## Finding the pressure that gives Si4Ge4PbC (R3m) a target lattice parameter a

This page tracks a search for the pressure that brings the lattice parameter a of Si4Ge4PbC (R3m) to 3.48 Å within 0.01 Å, with each run done in VASP at the PBE+rVV10L level. Runs are only possible at the following settings: 0, 2, 4 and 6 GPa.

A first run at 0 GPa comes out at 3.58 Å. Our current value is too high. Physics points the way here: pressure usually shortens the lattice parameters. Following that, we moved to 4 GPa and obtained 3.48 Å. That is close enough to the target of 3.48 Å, and no further runs are needed.